### Pressure and the mean nearest-neighbour distance of GaP (zinc blende): locating a target value

Exercise: at which pressure does the mean nearest-neighbour distance of GaP (zinc blende) reach 2.341 Å, within 0.002 Å? We answer this with calculations using PBEsol in ABINIT 10.8.3. A calculation is possible at 0, 0.5, 1 and 2 GPa, but at no other setting.

We start at 0 GPa. The result is 2.356 Å.

The value so far is too high. We know that pressure usually brings the atoms closer together. So the next setting is 1 GPa, on the side this points to. It gives 2.347 Å.

A straight line through the last two runs reaches the target at about 1.67 GPa. The nearest setting available is 2 GPa. It gives 2.338 Å.

No setting meets the tolerance. The target 2.341 Å falls between the results for 1 GPa and 2 GPa, which are neighbouring settings. The closer of the two is 2 GPa. It gives 2.338 Å. A linear estimate puts the target at about 1.67 GPa.